### Search among crystals of three elements for a given effective hole mass

The question is which of 10 crystals of three elements reaches an effective hole mass of 0.611 mₑ, within 0.040 mₑ. Each candidate is calculated in turn, with PBEsol in VASP 6.6.1.

Earlier calculations give the band gap of each candidate. The table lists them.

| candidate | structure | band gap (eV) |
|---|---|---|
| ZnHgS2 | Pmc2_1 | 0.55 |
| NaLiS2 | P-6m2 | 1.12 |
| TiTe2O6 | P2_1/c | 2.82 |
| CdPbS2 | P-4m2 | 1.04 |
| Si3PbC4 | Pmm2 | 0.77 |
| HfSn3S8 | R-3m | 0.61 |
| NaScTe2 | I4/mcm | 0.66 |
| CsYS2 | R-3m | 1.96 |
| Cs2RbI3 | P-3m1 | 3.65 |
| TiSi3O8 | Fmm2 | 4.28 |

For crystals of three elements, earlier results link band gap and effective hole mass. A larger band gap mostly comes with a larger effective hole mass. The choice below follows this. First candidate: TiSi3O8. Its effective hole mass comes out at 1.596 mₑ. The result is too high. Next is a crystal with a smaller band gap: NaLiS2, with 1.12 eV. It gives 1.445 mₑ. Too high. So the next candidate has a smaller band gap. This is HfSn3S8, at 0.61 eV. Result: 0.880 mₑ. Above the target. Next candidate: ZnHgS2, with a smaller band gap of 0.55 eV. Result: 0.210 mₑ. Status after four runs: no crystal found. The wanted band gap lies between 0.55 eV and 0.61 eV, according to the data and the search rule. No candidate left to try has a band gap in this window. The closest result came from HfSn3S8 (0.880 mₑ).